## Identifying a crystal with a target mean nearest-neighbour distance among crystals that contain oxygen

The task was to identify which of 12 crystals that contain oxygen has a mean nearest-neighbour distance of 1.8891 Å within 0.0090 Å. The mean nearest-neighbour distance was computed successively for individual candidates with PET-OMat-S in UPET. The following table gives the known mean atomic mass of each candidate.

| candidate | structure | mean atomic mass (u) |
|---|---|---|
| InCo2CuO4 | C2/m | 45 |
| BaTiO3 | P4mm | 47 |
| TiFeO3 | R-3 | 30 |
| PbTiO3 | cubic perovskite | 61 |
| Ta3WO8 | Pmmm | 71 |
| TiO2 | rutile | 27 |
| Sr2TaBiO6 | P4/mmm | 66 |
| HfZnO3 | R3c | 58 |
| SiGeSn2O8 | Cmm2 | 39 |
| HfNbV2O8 | P2 | 42 |
| NaLiVO2 | Cm | 23 |
| PbTiO3 | P4mm | 61 |

Among crystals that contain oxygen, a higher mean atomic mass has mostly been found together with a larger mean nearest-neighbour distance in earlier results, and the selection of candidates was guided accordingly.

The calculation for HfZnO3, taken first, gives 2.0143 Å. The value lies above the target. The next candidate, SiGeSn2O8, has a lower mean atomic mass of 39 u and gives 1.8910 Å. This crystal thus satisfies the target of 1.8891 Å within the tolerance and is the one sought.